**A target minimum direct gap among crystals that contain tin**

Goal: among 14 crystals that contain tin, one with a minimum direct gap of 3.4 eV, within 0.1 eV. The minimum direct gap is calculated per candidate with SCAN in VASP 6.6.1. These calculations start from structures relaxed with PBE.

Each candidate's mean atomic mass is already available. The table lists it.

```
candidate     structure  mean atomic mass (u)
MgSnO2             Imma                    44
HfSnPb2O6        P4/mmm                    81
ZrTiSn2O6          Amm2                    47
MoSnH2O6            R-3                    31
Ca2ZrSnO6        P4/mmm                    39
CaZr2SnSe6       P4/mmm                    82
Ba3ZrSn2O9         Cmmm                    59
Cs2Sn2Br3Cl3      P-4m2                    85
HfSnTe4             I-4                   135
TiSn2N4           I-42d                    49
Mg2ZrSnO6        P4/mmm                    35
SnS2              Fd-3m                    61
Si2SnCO8             C2                    26
GeSnO4             P2/c                    43
```

Earlier results for crystals that contain tin show that those with a higher mean atomic mass mostly have a smaller minimum direct gap. This guides the choice of the next candidate.

1. For CaZr2SnSe6, the first candidate, the calculation gives 0.5 eV.
2. The result falls short of the target. We pick a crystal with a lower mean atomic mass, Si2SnCO8 at 26 u, and obtain 3.4 eV.

This crystal is the one that was looked for, and the search ends.